Task: find the share of O replaced by S at which the mean nearest-neighbour distance of CaZrO3 (Pnma) reaches 2.20 Å, within 0.01 Å. Each run calculates the mean nearest-neighbour distance with SevenNet-l3i5 in SevenNet. Calculations can be run at 0, 16.7, 58.3, 91.7 and 100 % and at no other settings.

A first run at 58.3 % yields 2.22 Å. The result lies above the target, and a single run gives no direction. The run at 91.7 % gives 2.51 Å. The direction was wrong. A run at 16.7 %, on the other side, gives 2.20 Å. That is close enough to 2.20 Å, and no further runs are made.

The table below lists all runs described above, in the order in which they were made.

```
share replaced (%),mean nearest-neighbour distance (Å)
58.3,2.22
91.7,2.51
16.7,2.20
```